### Adjusting the pressure to reach a required volume per atom of MgZnTe2 (R3m)

The question is at which pressure the volume per atom of MgZnTe2 (R3m) reaches 29.5 Å³, within 0.1 Å³. This is answered by calculations with PBEsol in Quantum ESPRESSO. The available settings are limited to 0, 0.5, 1 and 1.5 GPa.

The initial run was done at 0 GPa and yields 30.5 Å³. The value so far is too high. Since pressure lowers the volume per atom, the next run uses 0.5 GPa, which gives 30.2 Å³. The linear estimate based on the last two points is about 1.67 GPa. Since 1.5 GPa is the nearest setting that can be used, it was run next and yields 29.5 Å³. The target of 29.5 Å³ is thus met within tolerance, and the search stops here.